# Screening films with (11-20) faces that contain selenium for a wanted ionisation energy

Among 10 films with (11-20) faces that contain selenium, one with an ionisation energy of 4.59 eV (tolerance 0.05 eV) is sought. Each candidate is calculated in turn with PBE+D3(BJ) in CP2K. All structures had been relaxed with PBEsol first. From earlier calculations, the candidates have the following band gaps.

| candidate | crystal structure | film | band gap (eV) |
|---|---|---|---|
| Zn2SeS(11-20) | R3m | 7.8 Å | 2.2 |
| Hg2SeS(11-20) | P3m1 | 6.4 Å | 1.3 |
| NaSbTeSe(11-20) | R3m | 6.3 Å | 0.6 |
| Cd2HgSeS2(11-20) | P3m1 | 6.3 Å | 1.4 |
| InCuSe2(11-20) | P3m1 | 8.1 Å | 0.7 |
| La2SeO2(11-20) | P-3m1 | 6.1 Å | 1.9 |
| Hg2TeSe(11-20) | P3m1 | 4.5 Å | 1.8 |
| Cd5TeSeS3(11-20) | R3m | 4.2 Å | 2.2 |
| Mg2Zn2TeSe3(11-20) | – | 8 Å, Te at the surface | 2.4 |
| Zn3TeSeS(11-20) | P3m1 | 4.0 Å | 2.8 |

The choice is guided by earlier results for films with (11-20) faces that contain selenium: a larger band gap mostly means a higher ionisation energy. For Zn3TeSeS(11-20), tried first, the ionisation energy comes out at 5.62 eV. The result is too high. Hg2TeSe(11-20), with the smaller band gap of 1.8 eV, follows and gives 5.20 eV. To come down, the search turns to a smaller band gap: Hg2SeS(11-20) (band gap 1.3 eV) yields 5.61 eV. Hg2SeS(11-20) contradicts the rule of thumb, moving away from the target. The band gap is not all that counts, and the search goes on. To come down, the search turns to a smaller band gap: NaSbTeSe(11-20) (band gap 0.6 eV) yields 4.60 eV. The result meets 4.59 eV within the tolerance, and this crystal is the one looked for.